For LiGaO2 (P4/mmm), which strain along [100] under uniaxial stress brings the density to 5.341 g/cm³? We accept a result within 0.008 g/cm³. Calculations are done with LAK, using VASP. Only -3.6, -2.4, -1.2 and 0 % can be used as settings.

We start at −3.6 %. The result is 5.444 g/cm³. The current result is too high. We know that stretching a crystal usually lowers its density. So we move to −2.4 %. The result there is 5.387 g/cm³. The linear estimate from the last two runs is about −1.4 %. We take −1.2 %, the closest available setting. The result is 5.338 g/cm³. The tolerance is met, and no further run is needed.